Screening crystals that contain copper for a wanted Fermi velocity

Here the search is over 14 crystals that contain copper for a Fermi velocity of 2.4 ×10⁵ m/s, allowing 0.2 ×10⁵ m/s. The calculations are done one at a time with PBE in VASP. The table below lists the mean nearest-neighbour distance of each candidate, as known from earlier calculations.

```json
[
  {"candidate": "Ni2CuPt", "structure": "P-6m2", "mean nearest-neighbour distance (Å)": 2.5605},
  {"candidate": "CuIr2", "structure": "I4/mmm", "mean nearest-neighbour distance (Å)": 2.6715},
  {"candidate": "InCuPtSn", "structure": "F-43m", "mean nearest-neighbour distance (Å)": 2.9184},
  {"candidate": "MnCuTe2", "structure": "P-3m1", "mean nearest-neighbour distance (Å)": 2.8104},
  {"candidate": "ZrCu", "structure": "R-3m", "mean nearest-neighbour distance (Å)": 2.8356},
  {"candidate": "Fe2NiCu", "structure": "P3m1", "mean nearest-neighbour distance (Å)": 2.5059},
  {"candidate": "ZnCuO2", "structure": "R3m", "mean nearest-neighbour distance (Å)": 1.9686},
  {"candidate": "Cu2Ir", "structure": "I4/mmm", "mean nearest-neighbour distance (Å)": 2.6008},
  {"candidate": "CuPt", "structure": "Cmmm", "mean nearest-neighbour distance (Å)": 2.6165},
  {"candidate": "Fe2CoCu", "structure": "P2/m", "mean nearest-neighbour distance (Å)": 2.5237},
  {"candidate": "AlCuAg2", "structure": "P3m1", "mean nearest-neighbour distance (Å)": 2.6650},
  {"candidate": "MgCuPI", "structure": "P4/mmm", "mean nearest-neighbour distance (Å)": 2.7412},
  {"candidate": "GaCuTeSe", "structure": "P4/mmm", "mean nearest-neighbour distance (Å)": 2.7429},
  {"candidate": "MgCuSeS", "structure": "P3m1", "mean nearest-neighbour distance (Å)": 2.3628}
]
```

Earlier results show that, for crystals that contain copper, those with a larger mean nearest-neighbour distance mostly have a higher Fermi velocity. The choice of candidates follows this.

1. For the first calculation I took GaCuTeSe. The result is 7.0 ×10⁵ m/s.
2. Too high, so the next choice is Fe2NiCu, whose mean nearest-neighbour distance is smaller at 2.5059 Å. The result is 3.2 ×10⁵ m/s.
3. The value is above the target. A crystal with a smaller mean nearest-neighbour distance is needed, so I took MgCuSeS (mean nearest-neighbour distance of 2.3628 Å), and it gives 3.3 ×10⁵ m/s.
4. For MgCuSeS the result moved away from the target, which shows that the mean nearest-neighbour distance alone is not a reliable guide. Since the result is too high, I moved to a crystal with a smaller mean nearest-neighbour distance, namely ZnCuO2 (1.9686 Å), which gives 2.2 ×10⁵ m/s.

This crystal matches the target within tolerance, which ends the search.